Screening crystals of space group I-42m that contain oxygen for a chosen density

This section records a search among 12 crystals of space group I-42m that contain oxygen for one with a density of 6.15 g/cm³, within 0.10 g/cm³. Each candidate was calculated in turn with MACE-MPA-0 in MACE.

The known mean atomic mass of the candidates is as follows.

| candidate | mean atomic mass (u) |
|---|---|
| YAl2BiO6 | 45 |
| ZrHf2NbO8 | 56 |
| BaCaZr2O6 | 46 |
| LiLaSn2O6 | 48 |
| BaCaTi2O6 | 37 |
| Zr2HfTaO8 | 56 |
| Be3HgO4 | 36 |
| Ba6AlGaO10 | 60 |
| Zr3SnO8 | 43 |
| BaCaHf2O6 | 63 |
| BaNbAl2O6 | 38 |
| NaLaPb2O6 | 67 |

Among crystals of space group I-42m that contain oxygen, earlier results show that those with a higher mean atomic mass mostly have a higher density. I used this to guide the choice.

My first calculation was for YAl2BiO6. The result is 6.90 g/cm³.

Since the result is too high, the next candidate has a lower mean atomic mass. I chose BaNbAl2O6 (38 u), which gives 5.70 g/cm³.

A straight line through the last two results puts the target at a mean atomic mass of about 41 u. Of the remaining candidates, Zr3SnO8 comes nearest, at 43 u. It gives 6.09 g/cm³.

I therefore take this crystal as the answer to the search, after three runs in total.